Finding the pressure that gives Bi2S2O (P4/nmm) a set density

Task: find the pressure at which the density of Bi2S2O (P4/nmm) reaches 8.8 g/cm³ within 0.1 g/cm³, using CHGNet 0.3.0+D3(BJ) calculations in the chgnet package. The search is restricted to the settings 0, 2, 4 and 8 GPa.

The run at 0 GPa comes out at 7.9 g/cm³.

Pressure raises the density. With the value too low, the search moves to 2 GPa, which gives 8.2 g/cm³.

Still short of the target, so the next run goes further, to 8 GPa, and gives 8.8 g/cm³.

This is within the tolerance of the target, so the search ends.

The table below gathers these runs in sequence.

```
pressure (GPa)  density (g/cm³)
0                           7.9
2                           8.2
8                           8.8
```